Calculations with LDA in SIESTA are used to determine the strain along [001] under uniaxial stress at which InH2F (P4/mmm) has a uniaxial stress of -2.02 GPa, to within 0.40 GPa. No settings other than -1.5, -0.75, +0.75 and +1.5 % were considered in the runs.

We begin at +1.5 %, where the calculation yields 3.55 GPa. The current value is too high, and the physics offers a clear guide here: more stretching needs more tensile stress. Following this, the search turns to -0.75 %, where the value is -1.96 GPa. The value falls within the tolerance, and the search stops here, having used two runs.